The search covers 14 crystals of two elements. Goal: a density of 4.11 g/cm³, within 0.30 g/cm³. Each candidate is run separately with vdW-DF-C09 in SIESTA.

Known in advance, the mean atomic mass of each candidate is listed below:

| candidate | structure | mean atomic mass (u) |
|---|---|---|
| HfS2 | Pa-3 | 80.87 |
| RuO2 | Pa-3 | 44.36 |
| Li3Ga2 | R-3m | 32.05 |
| Fe5Si3 | P6_3/mcm | 45.44 |
| Ni4N | Pm-3m | 49.76 |
| HfCl3 | P-31m | 71.21 |
| CuAg2 | I4/mcm | 93.10 |
| MgCl2 | Pnnm | 31.74 |
| RhW | CsCl type | 143.38 |
| VZn3 | Cu3Au type | 61.77 |
| Si3N4 | Fd-3m | 20.04 |
| HfSe2 | CdI2 type | 112.14 |
| MoS2 | P6_3/mmc | 53.36 |
| Ga4Ni3 | C2/m | 65.00 |

Among crystals of two elements, those with a higher mean atomic mass mostly have a higher density, according to earlier results. The choice follows that.

VZn3 comes first, with a density of 7.78 g/cm³. Too high. A crystal with a lower mean atomic mass comes next: Si3N4, at 20.04 u. It gives 3.94 g/cm³. This is the crystal that was looked for.